Finding the biaxial strain in the (001) plane that gives HfWO5 (Pm) the wanted density

We look for the biaxial strain in the (001) plane that gives HfWO5 (Pm) a density of 7.455 g/cm³, within 0.020 g/cm³. Each run is a PBEsol calculation in VASP 6.6.1. Pick the setting from this list: -2, -1, 0, +1 and +2 %. Other values cannot be run.

The search starts at −1 %, with a result of 7.833 g/cm³. With +1 % we get 7.590 g/cm³. We chose this setting because the last value was too high and stretching a crystal usually lowers its density. A linear estimate from the last two runs gives about +2.1 %. The nearest setting available is +2 %. There we get 7.469 g/cm³. This is within the tolerance, so the search ends.